Identifying a crystal with the target electronic permittivity among crystals that contain zinc

To find an electronic permittivity of 7.6 within 0.1 among 12 crystals that contain zinc, candidates are calculated one at a time with r2SCAN+D3(BJ) in the unnamed code. From earlier calculations, the candidates have the following band gaps.

| candidate | band gap (eV) |
|---|---|
| Zn2AlAgSe2S2 (Fmm2) | 2.056 |
| ZnSe (zinc blende) | 1.939 |
| ZnGeP2 (I-42d) | 1.409 |
| Zn3BeSe4 (P-43m) | 2.562 |
| TiZn2SnO6 (R3) | 3.223 |
| MgZnCd2Te4 (I-4) | 1.799 |
| ZnBe3Se4 (P-43m) | 3.134 |
| Zn4CdSe4S (Imm2) | 1.705 |
| HfZnO3 (R-3) | 4.661 |
| TiZnF6 (R-3) | 4.582 |
| MgTiZnSnO6 (R3) | 3.312 |
| ZnS (P6_3mc) | 2.813 |

Earlier results for crystals that contain zinc show that those with a larger band gap mostly have a lower electronic permittivity, which guides the choice.

TiZnF6 comes first and gives 2.6. A smaller band gap should raise the result, so Zn4CdSe4S (1.705 eV) is calculated next, giving 6.2. This is too low, so a crystal with a smaller band gap follows: ZnGeP2 (1.409 eV), which gives 10.5. The search ended with no match. The guiding rule and the results so far place the band gap of the wanted crystal between 1.409 eV and 1.705 eV. No untried candidate lies in this interval. Closest result: Zn4CdSe4S, with 6.2.